Target: a volume per atom of 8.37 Å³ for Si3GeO8 (Pmmm), within 0.02 Å³. Setting varied: biaxial strain in the (001) plane. Each run is calculated with PET-OMAD-S+D3(BJ) in UPET. Only the settings 0, +0.8, +1.6 and +2.4 % are supported for runs.

Starting at +0.8 %, the run returns 8.25 Å³.

The result is too low, and because stretching a crystal usually gives it more volume, the search moves to +2.4 %. This run gives 8.48 Å³.

The last two runs define a straight line that meets the target at about +1.63 %. The nearest possible setting, +1.6 %, yields 8.37 Å³.

The result matches the target 8.37 Å³ within the tolerance, so no further runs are needed.